# Finding the pressure that gives ZrTa2Nb3N6 (C2/m) a target lattice parameter a

The question addressed here is what pressure gives ZrTa2Nb3N6 (C2/m) a lattice parameter a of 13.591 Å, to within 0.008 Å. Each step is a calculation with PBEsol, carried out in CP2K 2026.2. The available settings are limited to 0, 4, 8 and 12 GPa.

Run 1 is at 4 GPa and gives 13.543 Å. It is known that pressure usually shortens the lattice parameters. As the value at this point was too low, 0 GPa was chosen next and returned 13.596 Å. The value is accepted, being within the tolerance, and the search ends.